At which share of Sn replaced by Hf does the volume per atom of CaSnO3 (Pnma) reach 12.083 Å³, within 0.006 Å³? We answer this with LDA calculations in VASP. The choice is restricted to the settings 0, 25, 50, 75 and 100 %, since runs are possible at these values only.

At 50 %, the starting point, the result is 12.106 Å³. Since the result is too high and the direction is not yet known, a second run at 100 % is needed. It yields 12.162 Å³. From a linear estimate based on the last two runs, the target lies at about 29 %. Running at 25 %, the nearest available setting, yields 12.080 Å³. This meets the tolerance, and the search ends here, having taken three runs in total.

For reference, every run described above is collected in the following table, in the order it was carried out.

```
share replaced (%)  volume per atom (Å³)
50                                12.106
100                               12.162
25                                12.080
```